The thickness of a film with (110) faces is sought at which the ionisation energy of Li3ICl2 (I4/mmm) comes to 6.46 eV (tolerance 0.03 eV). Method: PBEsol in VASP. Runs are possible only at 5.5, 8.2, 11 and 13.7 Å.

The first run, at 11 Å, gives 6.30 eV. Too low, but which way to go is not yet known. At 13.7 Å: 6.17 eV. Wrong direction, so the next run goes to the other side, at 8.2 Å: 6.45 eV. This lies within the tolerance. Done after three runs.